Screening crystals of space group R-3m for a target minimum direct gap

Among 10 crystals of space group R-3m, the one with a minimum direct gap of 8.47 eV, within 0.10 eV, was sought by calculating one candidate after another with revPBE+D3(BJ) in CP2K. The table below lists the volume per atom of each candidate, as known from earlier calculations.

| candidate | volume per atom (Å³) |
|---|---|
| MgS2 | 20.05 |
| LiHF2 | 8.84 |
| NaBiSe2 | 25.72 |
| RbNaI2O8 | 18.14 |
| Ag2BrCl | 22.16 |
| MgO2 | 10.34 |
| CsNaI2O8 | 19.40 |
| Mg3ZnO4 | 9.56 |
| Ba2PCl | 34.86 |
| CdCl2 | 24.58 |

The choice of candidates was guided by a trend seen earlier for crystals of space group R-3m: where the volume per atom is larger, the minimum direct gap is mostly smaller. The first calculation, for MgO2, gives a minimum direct gap of 2.45 eV. Since the result lies below the target, the next candidate has a smaller volume per atom. It is LiHF2, at 8.84 Å³, and it gives 8.52 eV. With a result of 8.52 eV, LiHF2 meets the target of 8.47 eV, and the search ends after two runs.